Which pressure gives B2PN (P-6m2) the wanted mean nearest-neighbour distance

Here I determine the pressure at which B2PN (P-6m2) reaches a mean nearest-neighbour distance of 1.6751 Å, within 0.0005 Å, by calculation with LDA in SIESTA 5.4.2. Only the following settings can be computed: 0, 1, 2 and 4 GPa.

I start at 0 GPa, which gives 1.6845 Å. 1 GPa is the next setting I try, because the value is too high and pressure usually brings the atoms closer together. It yields 1.6819 Å. I draw a straight line through the last two results. It meets the target near 3.6 GPa, so I run at 4 GPa, the closest setting, and get 1.6751 Å. I am now within the tolerance of the target and stop after three runs.